**Candidate films that contain scandium for a prescribed ionisation energy**

Out of 8 films that contain scandium, one is sought whose ionisation energy equals 3.735 eV within 0.080 eV. The ionisation energy is computed candidate by candidate with PBEsol in VASP. Previous calculations have determined the band gap of all candidates. The table gives these results.

| candidate | crystal structure | film | band gap (eV) |
|---|---|---|---|
| ScZnGaO4(11-20) | R3m | 8.2 Å | 2.52 |
| Sc4AlN5(110) | I4/m | 19.6 Å | 0.36 |
| Sc2AlGaN4(110) | P4/mmm | 8.7 Å | 0.47 |
| ScAlMgO4(11-20) | R3m | 6.5 Å | 3.69 |
| Sc5Al3B2N10(11-20) | – | 8 Å, B at the surface | 0.65 |
| Sc2AlInN4(010) | Cm | 7.8 Å | 0.50 |
| ScAuO2(10-10) | P6_3/mmc | 8.4 Å | 1.91 |
| ScGaN2(100) | Pmn2_1 | 8.3 Å | 2.29 |

Earlier results for films that contain scandium show that a larger band gap mostly goes with a higher ionisation energy. This trend guides the choice of candidates.

ScAlMgO4(11-20) is calculated first. The result is 5.851 eV.

The target lies below this value. The next crystal should have a smaller band gap, and Sc5Al3B2N10(11-20), at 0.65 eV, is chosen. Its result is 3.730 eV.

With this result the sought crystal is found. The search is complete.